The task is to find the pressure at which the mean nearest-neighbour distance of Ba2LaRuO6 (P-1) reaches 2.1248 Å, within 0.0030 Å. This is answered by calculations with PBEsol in VASP. Only the settings 0, 4, 8 and 16 GPa are available for the runs.

At 16 GPa, the first calculation yields 2.0879 Å.

With the value too low, the choice of the next setting follows from physics: pressure usually brings the atoms closer together. The run at 4 GPa gives 2.1243 Å.

The target is thus met within the tolerance, and the search concludes after two runs.